Our goal: tune the pressure until the change in volume per atom of Al3As2P (P3m1) comes to -4.0 %, to within 0.2 %. Each run is a GFN1-xTB calculation done in tblite 0.8.0. The list of possible settings is short: 1, 2, 3 and 4 GPa. Nothing outside that list can be run.

A first run at 1 GPa gives -1.4 %.

Starting at the edge of the available settings gave a value above what we want. Nothing lies past that edge, so the search can only continue inward, with 3 GPa. That run gives -3.9 %.

That is within the tolerance of the target, so the search ends here.